## Screening of crystals that contain potassium for a prescribed volume per atom

Among 8 crystals that contain potassium, a crystal with a volume per atom of 13.02 Å³ (tolerance 0.40 Å³) is sought. Each candidate is calculated separately with r2SCAN in VASP. Each candidate is listed with its mean atomic mass, which does not need to be calculated.

| candidate | structure | mean atomic mass (u) |
|---|---|---|
| KCu2BN2 | I4/mmm | 34.17 |
| K2SnAs2 | Ibam | 69.35 |
| KMnCO3F | P-6m2 | 24.72 |
| K2CoF6 | Fm-3m | 27.90 |
| KPt2S3 | R-3m | 87.57 |
| KLaTi2O6 | Pmm2 | 36.97 |
| KCo2As2 | I4/mmm | 61.36 |
| K2NbSbO6 | Amm2 | 38.89 |

In earlier results for crystals that contain potassium, crystals with a higher mean atomic mass mostly also had a larger volume per atom, and this is used to direct the search.

Run 1, KCo2As2: 19.15 Å³. The value is too high. K2NbSbO6, with its lower mean atomic mass of 38.89 u, is calculated next and yields 12.67 Å³. The result agrees with the target of 13.02 Å³ within the tolerance. This crystal is therefore the one sought, found after two runs.